**Determination of the biaxial strain in its plane that gave GaTe (single layer) the wanted electron affinity**

The objective was an electron affinity of 3.609 eV (tolerance 0.005 eV) for GaTe (single layer), adjusted through the biaxial strain in its plane. Runs were done in GPAW with HSE06@PBE. Structural relaxation had been done separately, with PBE. No runs could be made outside the settings -0.75, 0, +0.75 and +1.5 %.

The first run, at 0 %, gave 3.638 eV. This was too high. With only one run, the direction was not yet known, so a second run was made at +0.75 %. It gave 3.669 eV. By linear estimate from the two latest runs, the target lay near -0.70 %. The next run used -0.75 % and gave 3.608 eV. That value lay within the tolerance, and the search was closed.